Which of 11 crystals that contain zirconium has a maximum zone-centre phonon frequency without LO shift of 440 cm⁻¹, within 10 cm⁻¹? The maximum zone-centre phonon frequency without LO shift is calculated with PBEsol in the unnamed plane-wave code, one candidate at a time.

Previous calculations supply the volume per atom for all candidates. They are collected in the following table.

| candidate | volume per atom (Å³) |
|---|---|
| ZrHf3N4 (Pmmm) | 11.505 |
| ZrNbC (R3m) | 15.189 |
| ZrHfTi2Si4 (Pm) | 15.817 |
| Ba2ZrSnO6 (Fm-3m) | 14.276 |
| ZrV3C4 (Pm-3m) | 9.784 |
| ZrCdO3 (cubic perovskite) | 13.680 |
| ZrTaB2 (P4/mmm) | 12.916 |
| ZrWC (P3m1) | 14.111 |
| ZrNbPb2O6 (P4/mmm) | 13.701 |
| ZrTiSi2 (Pmc2_1) | 16.003 |
| ZrHfO4 (P4/mmm) | 10.757 |

Earlier results hold a useful trend for crystals that contain zirconium. Their maximum zone-centre phonon frequencies without LO shift mostly fall as their volumes per atom rise, so a larger volume per atom points to a lower maximum zone-centre phonon frequency without LO shift, and this guides the choice.

1. Starting with Ba2ZrSnO6, the maximum zone-centre phonon frequency without LO shift comes out as 770 cm⁻¹.
2. The value exceeds the target. A crystal with a larger volume per atom is next, ZrTiSi2 with 16.003 Å³, and it gives 437 cm⁻¹.

The match is within the tolerance, so the search over crystals is complete.